Using PET-OMAD-S in UPET, we searched for the thickness of a film with (11-20) faces at which HfNbN2 (P-6m2) has a mean nearest-neighbour distance of 2.093 Å, within 0.004 Å. Only 4.6, 6.1, 7.6 and 9.1 Å are available as settings for the runs.

A first calculation at 4.6 Å yields 2.050 Å.

An extreme setting was tried first. It gave a value that was too low, which left settings on one side only. The second run, with 6.1 Å, gave 2.090 Å. The target was 2.093 Å, and this result is within the tolerance. The search ended after two runs.